In this section I try to find which of 10 crystals that contain zirconium has a band gap of 2.2 eV to within 0.1 eV, calculating the band gap of one candidate after another with r2SCAN in VASP 6.6.1.

From earlier calculations, the formation energy is available for every candidate, as shown in the following table.

```
candidate           formation energy (eV/atom)
Zr4CN3 (Cmmm)                           −1.801
ZrHfSi2O8 (Amm2)                        −2.902
Zr2HfCrN4 (C2/m)                        −1.636
MgZr2ZnO6 (Cm)                          −3.086
Cs2ZrCl6 (Fm-3m)                        −2.318
ZrTaPb2O6 (P4/mmm)                      −2.476
ZrAl2PbO6 (I-42m)                       −2.863
ZrTaInC (P-6m2)                         −0.679
ZrTiInC (P-6m2)                         −0.812
ZrMnO3 (R-3)                            −3.008
```

Earlier results for crystals that contain zirconium show that those with a higher formation energy mostly have a smaller band gap, and this trend was used to guide the choice of candidates.

The first candidate is MgZr2ZnO6, whose band gap comes out as 3.2 eV.

As this is too high, a crystal with a higher formation energy was needed, so ZrTaPb2O6 (formation energy of −2.476 eV/atom) came next and gave 0.0 eV.

From a linear estimate based on the last two results, the target lies at a formation energy of about −2.895 eV/atom. I therefore chose ZrHfSi2O8, the nearest remaining candidate with −2.902 eV/atom, which gives 3.6 eV.

A straight line through the last two results puts the target at a formation energy of about −2.736 eV/atom. Of the remaining candidates, ZrAl2PbO6 comes closest with −2.863 eV/atom, and it gives 2.2 eV.

This meets the target of 2.2 eV within the tolerance, so the search ends with this crystal after four runs.